# A target electron affinity among films with (10-10) faces

Calculations with r2SCAN in VASP are used, one candidate at a time, to find which of 14 films with (10-10) faces has an electron affinity of 1.269 eV to within 0.100 eV. Structural relaxation had already been done with PBEsol, and the calculations use those structures. Listed in the following table is the band gap of each candidate, as obtained in earlier calculations.

| candidate | crystal structure | film | band gap (eV) |
|---|---|---|---|
| Pb4SeS3(10-10) | R-3m | 3.6 Å | 0.95 |
| GaN(10-10) | wurtzite | 11.0 Å | 1.97 |
| Ba3ICl5(10-10) | – | 14 Å, I at the surface | 4.01 |
| BeO(10-10) | wurtzite | 18.7 Å | 6.50 |
| MgO(10-10) | wurtzite | 8.6 Å | 3.46 |
| SiC(10-10) | wurtzite | 5.3 Å, H-capped | 3.83 |
| AlAs(10-10) | wurtzite | 10.4 Å | 1.88 |
| KMgSb(10-10) | P6_3mc | 4.2 Å | 1.23 |
| SnO2(10-10) | P3_121 | 10.6 Å | 1.75 |
| Zn3TeS2(10-10) | – | 10 Å, Te at the surface | 1.29 |
| MgSe(10-10) | wurtzite | 14.6 Å | 3.23 |
| CsRbCl2(10-10) | P-3m1 | 16.0 Å | 5.26 |
| BN(10-10) | wurtzite | 8.8 Å | 4.29 |
| LiSbTe2(10-10) | P-3m1 | 7.4 Å | 1.16 |

As earlier results for films with (10-10) faces show, those with a larger band gap tend to have a smaller electron affinity, which serves as a guide in choosing candidates.

First, MgO(10-10) is calculated, giving an electron affinity of 2.224 eV.

Too high a result points to a larger band gap, and BN(10-10), at 4.29 eV, is calculated next, yielding 2.275 eV.

Contrary to expectation, the value for BN(10-10) moves away from the target. Clearly band gap is not the only factor, and the search continues. With the value too high, CsRbCl2(10-10) follows, having a larger band gap of 5.26 eV. It gives 1.312 eV.

Here the tolerance is met, and this crystal is the one that was looked for.